### Finding the share of Pb replaced by Ge that gives SnPb3Se4 (Pm-3m) a chosen density

The aim is to find the share of Pb replaced by Ge at which SnPb3Se4 (Pm-3m) has a density of 6.58 g/cm³, within 0.10 g/cm³. Method: PBEsol in the unnamed code. Calculations can be done at 0, 33.3, 66.7 and 100 % and at no other setting.

Starting at 0 % gives 7.85 g/cm³. Starting at the extreme setting left a value that is too high. Every remaining setting lies on one side. The next run uses 33.3 % and gives 7.24 g/cm³. By a straight line through the last two points, the target lies at about 69 %. 66.7 % is the nearest setting and gives 6.60 g/cm³. This meets the target of 6.58 g/cm³ within the tolerance, and the search ends after three runs.

The table gives every run from this text in the order it was made.

\begin{tabular}{lr}
\hline
share replaced (\%) & density (g/cm³) \\
\hline
0 & 7.85 \\
33.3 & 7.24 \\
66.7 & 6.60 \\
\hline
\end{tabular}